Locating the share of Ge replaced by Si at which In2Ge2O7 (C2/m) reached the desired maximum gap near the Fermi level

The question was at which share of Ge replaced by Si the maximum gap near the Fermi level of In2Ge2O7 (C2/m) would reach 4.183 eV, within 0.005 eV. Calculations with mTASK in VASP were used to answer it. Before these calculations, the structures had been relaxed with a different method, HSE06. Only the settings 0, 10, 16.67 and 25 % were open to calculation.

The search began at 16.67 %, where the value came out at 4.173 eV. As the result lay below the target and the direction was not yet known, a second run was made at 0 %. This gave 3.983 eV. The previous step had been in the wrong direction. A run on the opposite side, at 25 %, gave 4.197 eV. Although the target of 4.183 eV lay between the results of the adjacent settings 16.67 % and 25 %, neither result fell within the tolerance. 16.67 % came closest, giving 4.173 eV. Interpolating linearly between the two results, the target would have been reached at about 20.1 %.

All calculations mentioned in this section appear below, listed in the sequence in which they were run.

```
share replaced (%),max. gap near the Fermi level (eV)
16.67,4.173
0,3.983
25,4.197
```